There are 9 candidates, all films with (010) faces that contain gallium. The goal is a work function of 4.050 eV, with a tolerance of 0.030 eV. Calculations use PBE in the unnamed code, one crystal at a time. Known values of the mean nearest-neighbour distance, from earlier calculations, are as follows:

```
candidate	crystal structure	film	mean nearest-neighbour distance (Å)
GaCoCuAs(010)	Pmn2_1	17.3 Å	2.382
Ga4AuPtSn4(010)	–	12 Å, Ga at the surface	2.740
ScAl3Ga2N6(010)	C2/m	4.5 Å	2.038
GaNi2As(010)	Pmn2_1	10.9 Å	2.372
GaInN2(010)	R-3m	4.8 Å	2.156
Al3Ga2(010)	C2/m	10.3 Å	2.801
Ga3Pd7(010)	C2/m	6.2 Å	2.539
AlGa2P2N(010)	–	12 Å, N at the surface	2.152
Ga3AlN4(010)	C2/m	4.5 Å	2.043
```

For films with (010) faces that contain gallium, mean nearest-neighbour distance and work function tend to move in opposite directions. Earlier results show a larger mean nearest-neighbour distance mostly paired with a smaller work function. This steers the choice.

1. The first candidate is ScAl3Ga2N6(010). Its work function comes out at 4.702 eV.
2. The result is too high. Next is Ga3Pd7(010), with a larger mean nearest-neighbour distance (2.539 Å). It gives 4.635 eV.
3. That is too high. The next candidate has a larger mean nearest-neighbour distance: Al3Ga2(010), at 2.801 Å. It gives 4.065 eV.

This is the crystal sought. The search ends after three runs.